Which of 9 crystals of space group P2_1/m has a band gap of 2.700 eV within 0.100 eV? Candidates are calculated one after the other with PBE+D3(BJ) in the unnamed code. Known values of the mean atomic mass for all candidates are given in the following table.

```
candidate,mean atomic mass (u)
As2SeSCl2,55.30
BiSbTe2Se,132.98
HfTeSe,128.35
MoSnTe4,120.84
Sn2TeS3,76.87
CdBiClO2,77.77
MoTeSe,100.84
ZnSn2O3,58.47
Nb2O5,37.97
```

Among crystals of space group P2_1/m, a higher mean atomic mass has mostly been found together with a smaller band gap in earlier results. This trend is used to select candidates.

The first candidate is As2SeSCl2. Its band gap comes out as 1.277 eV. Since the value is below the target, Nb2O5 is chosen next for its lower mean atomic mass of 37.97 u. It yields 2.733 eV. This meets the target of 2.700 eV, so the search ends with this crystal after two runs.